Here the pressure is varied until the calculated lattice parameter a of AlGa3B2N6 (Cm) lies within 0.007 Å of 11.042 Å. All runs use r2SCAN in VASP 6.6.1. The available settings are 0, 2.5, 5 and 10 GPa, and runs at any other setting are not possible.

The initial run is made at 0 GPa and returns 11.114 Å. The latest result is too high. The next setting is taken from the side indicated by the fact that pressure usually shortens the lattice parameters, so the search proceeds to 2.5 GPa, where the value is 11.079 Å.

A straight line through the last two runs reaches the target at about 5.1 GPa. The nearest available setting is 5 GPa, which gives 11.045 Å. The result is within the tolerance, so the workflow accepts it and stops the search.

All of these runs are collected in the following table, in the sequence in which they were carried out.

| pressure (GPa) | a (Å) |
|---|---|
| 0 | 11.114 |
| 2.5 | 11.079 |
| 5 | 11.045 |